We search 12 crystals that contain silicon for one with an effective electron mass of 0.381 mₑ, within 0.020 mₑ. Each candidate is calculated separately with PBEsol in GPAW 26.7.0 with local orbitals. Here is the band gap of each candidate, taken from earlier calculations.

\begin{tabular}{lr}
\hline
candidate & band gap (eV) \\
\hline
Hf2SiSnO8 (Pmmm) & 2.0 \\
Si3GeO8 (C2) & 4.9 \\
Si2GeSnO8 (C2/m) & 2.3 \\
SnSiO4 (C2/c) & 2.5 \\
HfSi2GeO8 (C2/m) & 3.1 \\
SiGeO4 (C2/c) & 4.1 \\
Na2HgSiTeSe3 (Cm) & 0.4 \\
Hf2SiSnO8 (I-4m2) & 3.4 \\
Si3SnO8 (P3) & 3.5 \\
Hf2SiSnO8 (Pmmn) & 2.6 \\
ZnSiSbP (I2\_12\_12\_1) & 0.4 \\
In2SiGeO7 (Cm) & 2.4 \\
\hline
\end{tabular}

Among crystals that contain silicon, band gap and effective electron mass mostly rise together: a larger band gap tends to mean a larger effective electron mass. This guides our choice.

The first candidate is HfSi2GeO8. Its effective electron mass comes out as 0.407 mₑ. Since the result is too high, the next candidate has a smaller band gap: Hf2SiSnO8 (Pmmn), at 2.6 eV, giving 0.387 mₑ. This is the crystal we wanted. We stop here.